## Finding the thickness of a film with (110) faces that gives Pt (fcc) a target mean nearest-neighbour distance

The search looks for the thickness of a film with (110) faces that brings the mean nearest-neighbour distance of Pt (fcc) to 2.47 Å within 0.01 Å, using EAM calculations in LAMMPS. Calculations can be run at 4.2, 6.9, 9.7 and 12.5 Å and at no other settings.

The search starts at 9.7 Å with a result of 2.62 Å. The result lies above the target, and a single run gives no direction. The run at 4.2 Å gives 2.47 Å. With this result inside the tolerance, the search for 2.47 Å is complete.